The question here was which of the 10 crystals of space group I-4m2 reaches a density of 5.169 g/cm³ to within 0.100 g/cm³. I used PBE+D3(BJ) in Quantum ESPRESSO and calculated the candidates one after the other. The candidates and their known mean atomic mass are given in the following table.

```
candidate  mean atomic mass (u)
RbMg2AsSe                 57.59
SiO2                      20.03
GaIn2As2P                 80.03
Au2BrCl                  127.32
ZnCd2Te3                 112.17
Ge2CO2                    37.85
Si5Ge2C3                  32.17
Zn5Se3S2                  62.79
AlIn2As2P                 72.91
Si2CO2                    20.04
```

My choice was guided by a trend in earlier results for crystals of space group I-4m2: those with a higher mean atomic mass mostly also have a higher density.

The search started with Si5Ge2C3, whose density turned out to be 3.892 g/cm³. Since the result was below the target, I moved to a higher mean atomic mass and tried RbMg2AsSe (57.59 u), which gave 3.023 g/cm³. For RbMg2AsSe, the value went in the wrong direction, which shows that the mean atomic mass alone does not decide the result. I kept on with the search. Because the result was too low, I looked for a higher mean atomic mass and chose ZnCd2Te3 at 112.17 u. I got 5.761 g/cm³. The value was too high. I therefore picked GaIn2As2P, with a lower mean atomic mass of 80.03 u, and got 5.191 g/cm³. The calculation for GaIn2As2P gave 5.191 g/cm³, which is close enough to 5.169 g/cm³. In total I needed four runs.